Which of 13 crystals that contain silicon has a minimum optical phonon frequency of 64.5 cm⁻¹, within 4.0 cm⁻¹? The candidates were calculated one at a time with PBEsol in the unnamed plane-wave code to answer this. For each candidate, the bulk modulus is already known from previous calculations and is shown below.

| candidate | bulk modulus (GPa) |
|---|---|
| HfTa2SiC4 (P3m1) | 192.63 |
| CoNi4Si10 (Immm) | 162.91 |
| TaSiC2 (R-3m) | 292.80 |
| TiWSi2Ge2 (P4mm) | 169.39 |
| Ti2Pt2SiGe (R3m) | 173.25 |
| TaSiC2 (R3m) | 209.37 |
| WSiGe (P3_212) | 211.12 |
| Zr2SiN3 (P-3m1) | 243.26 |
| TaWSiC (Pmm2) | 246.36 |
| HfCu2Si2 (I4/mmm) | 161.52 |
| Ca6SiBiN2 (Fm-3m) | 60.70 |
| Si4SnC5 (I-4) | 202.56 |
| Si3Ge3N8 (R-3m) | 272.64 |

The choice of candidates was guided by a trend seen earlier for crystals that contain silicon: where the bulk modulus is higher, the minimum optical phonon frequency is mostly higher as well. The first candidate is Si3Ge3N8, whose minimum optical phonon frequency comes out as 144.9 cm⁻¹. The value is too high, which points to a crystal with a lower bulk modulus, and CoNi4Si10, whose bulk modulus is 162.91 GPa, yields 102.9 cm⁻¹. From a straight line through the last two results, the target should lie at a bulk modulus of about 62.59 GPa. Among the remaining crystals, Ca6SiBiN2, at 60.70 GPa, is closest and gives 64.2 cm⁻¹. This crystal meets the target within the tolerance and ends the search.